### Screening crystals that contain tantalum by maximum zone-centre phonon frequency without LO shift

This search goes through 8 crystals that contain tantalum for a maximum zone-centre phonon frequency without LO shift of 264.9 cm⁻¹, within 6.0 cm⁻¹. LDA calculations in SIESTA 5.4.2 treat one candidate at a time.

Known values of the mean nearest-neighbour distance, from earlier calculations:

```
candidate,structure,mean nearest-neighbour distance (Å)
TaWS4,P-6m2,2.42
TaSe2,P6_3/mmc,2.58
HfTaGe2,P4/mmm,2.62
Ta2SiGe,Pmmm,2.59
Ta3Mo,P4/mmm,2.78
TaIr5,C2/m,2.70
TaAsI,P-6m2,2.69
Ta2CuW,P4/mmm,2.70
```

The choice is guided by earlier results for crystals that contain tantalum: where the mean nearest-neighbour distance is larger, the maximum zone-centre phonon frequency without LO shift is mostly lower. TaIr5 comes first. Its maximum zone-centre phonon frequency without LO shift is 184.9 cm⁻¹. Too low. Next comes Ta2SiGe, with a smaller mean nearest-neighbour distance of 2.59 Å. Result: 364.6 cm⁻¹. The last two results, joined by a straight line, reach the target at a mean nearest-neighbour distance of about 2.65 Å. Of those left, HfTaGe2 (2.62 Å) is closest. It gives 264.5 cm⁻¹. This crystal meets the target of 264.9 cm⁻¹, and the search ends after three runs.